We determine, through calculations with SevenNet-l3i5 in SevenNet 0.13.0, the share of Al replaced by Ga at which the lattice parameter a of MgAl2O4 (spinel) equals 8.3185 Å within 0.0100 Å. Because the runs could be performed only at 0, 25, 50, 75 and 100 %, the search for the wanted value is restricted to these settings.

At 100 %, the initial run gives 8.4551 Å. With the first run at a limit of the range and its value too high, the search could move in one direction only. It turned next to 50 %, and the result was 8.3164 Å. The value is therefore acceptable, and the search concludes after two runs in total.